Using PBEsol in Quantum ESPRESSO 7.5, we calculate the ionisation energy of 10 films with (010) faces one by one until a value of 6.585 eV, within 0.100 eV, is found.

Values of mean nearest-neighbour distance for all candidates, known from earlier calculations, are collected in the table below.

```
candidate         crystal structure                    film  mean nearest-neighbour distance (Å)
YTaO4(010)                   P2_1/c                   9.9 Å                               1.9541
Ga2In2SbAs3(010)                 Cm                   6.3 Å                               2.5330
CaAl2O4(010)                 P2_1/m                   9.4 Å                               1.9373
V2SO4(010)                        –  12 Å, S at the surface                               1.7420
Au2O3(010)                     Fdd2                   6.4 Å                               1.9648
Pb2TeSe(010)                 Pmc2_1                  15.0 Å                               2.9543
ZnSiN2(010)                  Pna2_1                   6.2 Å                               1.7554
CaLiN(010)                     Pnma                   5.4 Å                               2.0786
ZrTiO4(010)                    P2/c                  10.2 Å                               1.9053
MgZn2Se3(010)                  Imm2                  18.3 Å                               2.4387
```

Earlier results for films with (010) faces link a larger mean nearest-neighbour distance to a lower ionisation energy in most cases, and the candidates are chosen accordingly.

We start with YTaO4(010), which gives 7.397 eV.

This is above the target, so a crystal with a larger mean nearest-neighbour distance is next: CaLiN(010), with 2.0786 Å. It gives 3.299 eV.

From the last two results, a linear estimate suggests a mean nearest-neighbour distance of about 1.9788 Å. Among the remaining crystals, Au2O3(010) (1.9648 Å) is closest, and its value is 6.540 eV.

With a result matching 6.585 eV, this crystal is the one sought, identified after three runs.